The question is which of 11 crystals of four elements has a longitudinal speed of sound of 6.7 km/s, within 0.1 km/s. I calculated the longitudinal speed of sound with PET-OMat-S in UPET 0.3.1, one candidate at a time. The table below lists the volume per atom of each candidate, as known from earlier calculations.

```
candidate    structure  volume per atom (Å³)
LiZrSiP         P4/nmm                  15.8
Hf2SiSnO8         Imm2                  11.5
Pd2Pt4Si2Ge       Immm                  16.2
ErY3Ni4Sb4       P-43m                  21.3
Al4NiRhRu2        R-3m                  13.1
Cs2TlNiF6        Fm-3m                  18.3
NbAlRhRu          P4mm                  14.9
Zr2Ti2CN3          R3m                  11.1
LaZn2GaAs       P4/nmm                  20.6
Si4GeSn2C5          Pm                  13.8
In2BSb2As        I-4m2                  27.6
```

Earlier results for crystals of four elements show that a larger volume per atom mostly goes with a lower longitudinal speed of sound, so that's a useful guide for picking the next candidate. Starting with Zr2Ti2CN3, the calculated longitudinal speed of sound is 8.4 km/s. Too high. Moving to a larger volume per atom, the next candidate is Pd2Pt4Si2Ge (16.2 Å³), which gives 4.3 km/s. Drawing a straight line through the previous two points, the target should be near a volume per atom of 13.2 Å³. The nearest remaining candidate is Al4NiRhRu2, at 13.1 Å³, which gives 6.7 km/s. This crystal fits 6.7 km/s, which means the search is over after three runs.